Screening crystals of space group F222 by formation energy

Among 10 crystals of space group F222, we look for a formation energy of 0.3264 eV/atom within 0.0300 eV/atom, computing each candidate with MACE-MPA-0 in MACE. For each candidate we already know the mean atomic mass, given below:

```
candidate    mean atomic mass (u)
GaIn3Te2S2                   91.7
GaIn3Te2Se2                 103.4
ScVSi4                       34.7
SrYIr4C4                     99.3
ZrTiSi4                      41.9
CuAuHg2Si2                  119.6
TiWSi4                       57.3
VMoSi4                       43.2
SrYPd4C4                     65.0
TiTaSi2Ge2                   71.7
```

The choice follows a trend seen in earlier results for crystals of space group F222. Those with a higher mean atomic mass mostly also have a higher formation energy.

1. For ScVSi4, the first candidate, we obtain a formation energy of -0.3724 eV/atom.
2. The result lies below the target. We move to a higher mean atomic mass and choose SrYIr4C4 (99.3 u), which yields 0.0162 eV/atom.
3. Since the result is too low, we go to a higher mean atomic mass: CuAuHg2Si2, at 119.6 u, gives 0.3196 eV/atom.

This crystal is the one the search looks for, and the search ends after three runs.